This search varies the biaxial strain in the (001) plane for BaO2 (I4/mmm). The target is an in-plane stress of 3.9 GPa, give or take 0.5 GPa. The calculations use PBEsol in VASP. The settings available for runs are -2.4, -1.2, +1.2 and +2.4 %, and no others.

A run at -2.4 % comes first. It gives -5.5 GPa. The value so far is too low. We know that more stretching needs more tensile stress. This points to +1.2 % as the next setting. It gives 2.1 GPa. A straight line through the last two runs reaches the target at about +2.1 %. The nearest available setting is +2.4 %. It gives 3.9 GPa. The result lies within the tolerance. No further runs are needed.